### Selection of a crystal by minimum direct gap from crystals that contain silicon

Among 10 crystals that contain silicon, the search looks for a minimum direct gap of 6.2 eV, allowing 0.2 eV. Each candidate is calculated separately with r2SCAN in GPAW 26.7.0. The crystal structures were relaxed beforehand with PBE.

The candidates and their known mean atomic masses:

\begin{tabular}{lrr}
\hline
candidate & structure & mean atomic mass (u) \\
\hline
HfSiC2 & P3m1 & 57.65 \\
ZrHfSi2O8 & I-4m2 & 37.82 \\
SiGeO4 & Cmmm & 27.45 \\
Si5SnC6 & P31m & 27.60 \\
CsRbSiF6 & F-43m & 40.05 \\
SiGePbS6 & P2 & 55.59 \\
SiO2 & rutile & 20.03 \\
SiGe7 & P-43m & 67.06 \\
Ru2SiGe & P2\_1 & 75.71 \\
SiGe & Pmma & 50.36 \\
\hline
\end{tabular}

Previous results on crystals that contain silicon indicate that the minimum direct gap is mostly smaller when the mean atomic mass is higher. This trend directs the search.

Run 1: HfSiC2, with a minimum direct gap of 1.5 eV. Since the value is below the target, the search moves to a lower mean atomic mass. SiGeO4, at 27.45 u, yields 3.4 eV. This is too low, so the next candidate has a lower mean atomic mass: SiO2, with 20.03 u. It gives 6.1 eV. This matches 6.2 eV within the tolerance. The search ends here.